## Searching crystals of space group I-42d that contain sulfur for one with a wanted elastic constant C13

Here is how I searched the 10 crystals of space group I-42d that contain sulfur for one with an elastic constant C13 of 29.13 GPa, to within 1.00 GPa. Each elastic constant C13 was calculated separately with PBEsol in the unnamed plane-wave code. The following table gives the mean nearest-neighbour distance of all the candidates, as found in earlier calculations.

<table>
<tr><th>candidate</th><th>mean nearest-neighbour distance (Å)</th></tr>
<tr><td>LiInS2</td><td>2.4291</td></tr>
<tr><td>CuInS2</td><td>2.3325</td></tr>
<tr><td>AgBS2</td><td>2.0806</td></tr>
<tr><td>Ga2GeS</td><td>2.4174</td></tr>
<tr><td>LiYS2</td><td>2.4998</td></tr>
<tr><td>LiGaS2</td><td>2.3126</td></tr>
<tr><td>NaAlS2</td><td>2.3857</td></tr>
<tr><td>NaInS2</td><td>2.5382</td></tr>
<tr><td>NaGaS2</td><td>2.3999</td></tr>
<tr><td>ZnBeS2</td><td>2.1575</td></tr>
</table>

Among crystals of space group I-42d that contain sulfur, a larger mean nearest-neighbour distance has mostly gone with a lower elastic constant C13 in earlier results, which helped decide which candidate to try. I started with LiGaS2, whose elastic constant C13 came out at 41.49 GPa. That is too high, so next I took a crystal with a larger mean nearest-neighbour distance: NaGaS2, whose mean nearest-neighbour distance is 2.3999 Å. It gave 31.58 GPa. The last two results, joined by a straight line, point to a mean nearest-neighbour distance of about 2.4215 Å. Among the remaining crystals Ga2GeS is closest, with 2.4174 Å, and it gave 45.02 GPa. Against expectation, the value for Ga2GeS drifted away from the target, a sign that the mean nearest-neighbour distance is not all that matters. I went on searching. To bring the value down, the next candidate needed a larger mean nearest-neighbour distance, so I took NaInS2 (2.5382 Å), which gave 28.80 GPa. This is therefore the crystal the search was meant to find, reached after four runs.